I searched for the biaxial strain in the (001) plane that gives Si3Sn (P-4m2) a mean nearest-neighbour distance of 2.4562 Å, accepting a deviation of 0.0010 Å. All runs used MACE-MPA-0 with MACE 0.3.16. Calculations can only be run at the following settings: -1.6, -0.8, 0, +0.8 and +1.6 %.

At +1.6 %, the calculation gives 2.4701 Å. At this point the result is too high. It is known that stretching a crystal usually moves its atoms apart, so the search moves to +0.8 %. This gives 2.4629 Å. A straight line through the last two runs reaches the target at about +0.06 %. The nearest available setting is 0 %, which gave 2.4560 Å. The result is within the tolerance, which ends the search after three runs.